We search among 13 crystals that contain selenium for one with a maximum zone-centre phonon frequency without LO shift of 798.98 cm⁻¹ within 20.00 cm⁻¹, computing one candidate at a time with r2SCAN in the unnamed plane-wave code. We take the mean nearest-neighbour distance of each candidate from earlier calculations and collect it in the table below.

```
candidate   structure  mean nearest-neighbour distance (Å)
MgSeO4           Cmcm                                 1.70
Ba3SeS2         P-3m1                                 3.24
Zn2TeSe           R3m                                 2.50
BaW2Se6          C2/m                                 2.55
Cd5Te2Se3         R3m                                 2.69
Zn6SeS5          P3m1                                 2.34
Li2Al2SeS3         C2                                 2.32
MgHg4Se5        I-4m2                                 2.65
WMoSe6           P4/n                                 2.35
Mg2Zn2SeS3       P3m1                                 2.40
Y2Si2Se7         C2/m                                 2.36
TeSeO6            R-3                                 1.81
SrMnSeO6         P312                                 1.89
```

Among crystals that contain selenium, a larger mean nearest-neighbour distance has mostly gone together with a lower maximum zone-centre phonon frequency without LO shift in earlier results, and the search makes use of this.

For MgSeO4, the first candidate, we obtain a maximum zone-centre phonon frequency without LO shift of 969.59 cm⁻¹. Since the result is too high, we go to a larger mean nearest-neighbour distance: SrMnSeO6, at 1.89 Å, gives 717.75 cm⁻¹. From a linear estimate through the last two points, the target lies at a mean nearest-neighbour distance of about 1.83 Å. TeSeO6, at 1.81 Å, comes closest and returns 794.24 cm⁻¹. This crystal matches the target of 798.98 cm⁻¹, and the search stops after three runs.